For TaSiC2 (P3m1), the biaxial strain in the (0001) plane is varied until the mean nearest-neighbour distance is within 0.002 Å of 1.954 Å. All runs use PET-OMat-S in UPET. No runs are provided outside the set -2.4, -1.2, 0, +1.2 and +2.4 %.

The first run, at 0 %, gives 1.970 Å. The current value is too high. Since stretching a crystal usually moves its atoms apart, the next setting is -2.4 %, which gives 1.953 Å.

That lies within the tolerance, so no further runs are made. The interpolated setting for exactly 1.954 Å is about -2.26 %.